## Finding the biaxial strain in the (001) plane that gives GaSb (zinc blende) a chosen band gap

At what biaxial strain in the (001) plane does the band gap of GaSb (zinc blende) reach 0.331 eV, within 0.020 eV? We answer this with calculations using r2SCAN+D4 in VASP 6.6.1. Only the following settings are available for runs: -2, -1, 0, +1 and +2 %.

The first run, at 0 %, gives 0.485 eV. This is too high, and one run cannot tell us which way to go. A second run at +1 % gives 0.325 eV. That is within the tolerance, and the search is complete. Between the runs, interpolation puts the exact target of 0.331 eV at about +0.96 %.